Searching crystals that contain zirconium for a target mean nearest-neighbour distance

Among 15 crystals that contain zirconium, I wanted one with a mean nearest-neighbour distance of 3.138 Å, to within 0.040 Å. The mean nearest-neighbour distance was calculated with vdW-DF-C09 in SIESTA 5.4.2 for one candidate at a time.

This table gives the mean atomic mass of each candidate, known before the search.

```
candidate       structure  mean atomic mass (u)
Ba2ZrRuO6          P4/mmm                  56.3
SrZrTe6              Amm2                 118.1
ZrO2               P2_1/c                  41.1
ZrTiPb2O6            P4mm                  64.9
Sr2ZrTiO6            Pmm2                  41.0
Ba2ZrPbO6          P4/mmm                  66.9
ZrNF         half-Heusler                  41.4
ZrHfC2             P4/mmm                  73.4
BaSrZrTiO6           Pmm2                  46.0
ZrTiC2               Pmmn                  40.8
SrZr2SnO6          P4/mmm                  48.5
ZrHfN2               Pmmn                  74.4
ZrHfS4              P-4m2                  66.3
ZrHf2TeSeS4            Cm                  87.0
YZrHf2              P-6m2                 134.3
```

In earlier results for crystals that contain zirconium, the mean nearest-neighbour distance is mostly larger when the mean atomic mass is higher. This trend guides the choice.

I began with SrZr2SnO6 and got 2.236 Å.

That is too low, so next is a crystal with a higher mean atomic mass: SrZrTe6, with 118.1 u. It gives 3.093 Å.

Too low. I moved to YZrHf2, whose mean atomic mass is higher at 134.3 u, and got 3.131 Å.

This is the crystal I was looking for, so the search ends here.